**Search over biaxial strain in the (0001) plane for a wanted volume per atom of SiGe7C8 (P3m1)**

The question was at which biaxial strain in the (0001) plane the volume per atom of SiGe7C8 (P3m1) reaches 12.90 Å³, within 0.03 Å³. It was answered by calculations with rev-vdW-DF2 in Quantum ESPRESSO 7.5. Runs can only be carried out at the following settings: -1.6, -0.8, 0, +0.8 and +1.6 %.

A value of 12.72 Å³ was obtained from the first run, at -0.8 %. So far the value is too low. The next setting, 0 %, was picked on the side indicated by the fact that stretching a crystal usually gives it more volume, and it gave 12.91 Å³. The tolerance is met by this value, so the search was concluded.